An electronic permittivity of 3.21, within 0.08, is sought among 11 crystals that contain chlorine, calculating the candidates one by one with PBEsol in VASP. Before these calculations, the structures were relaxed with PBE. For each candidate the minimum direct gap is known from earlier calculations and appears in the following table.

```
candidate           minimum direct gap (eV)
TlCl (rock salt)                       2.41
SrPbCl4 (R-3m)                         4.01
Rb2ZrCl6 (Fm-3m)                       3.59
PbCl2 (rutile)                         3.12
Rb2BrCl (P4/mmm)                       4.03
K2NaCl3 (P-3m1)                        4.81
Cs2AgSbCl6 (Fm-3m)                     2.27
Cs2ZrCl6 (Fm-3m)                       3.67
Cs2AgAsCl6 (Fm-3m)                     2.25
Cs2BrCl (R-3m)                         4.31
CsKTeCl6 (F-43m)                       2.80
```

Among crystals that contain chlorine, a larger minimum direct gap has mostly come with a lower electronic permittivity in earlier results, which guides the selection.

1. The search starts with Cs2BrCl, which gives 2.47.
2. The result is too low, which points to a smaller minimum direct gap. The next candidate is therefore Rb2ZrCl6, with a minimum direct gap of 3.59 eV, and it gives 2.83.
3. Drawn through the last two results, a straight line meets the target at a minimum direct gap of about 2.83 eV. Nearest among those left is CsKTeCl6, at 2.80 eV. It yields 3.17.

This crystal matches the target, and the search ends here.